Search over biaxial strain in the (001) plane for a target strain normal to the plane of BaTiO3 (Amm2)

At which biaxial strain in the (001) plane does the strain normal to the plane of BaTiO3 (Amm2) come to 0.6 %, to within 0.1 %? Calculations with PBE in CP2K 2026.2 are used to find out. Calculations are available only at the following settings: -2.4, -1.2, +1.2 and +2.4 %.

Run 1 at +1.2 % gives -0.5 %. A crystal that is stretched in a plane usually gets thinner across it, and the value so far is too low. The next run accordingly uses -1.2 % and yields 0.6 %. At -1.2 %, the value of 0.6 % meets the target. No further runs are needed.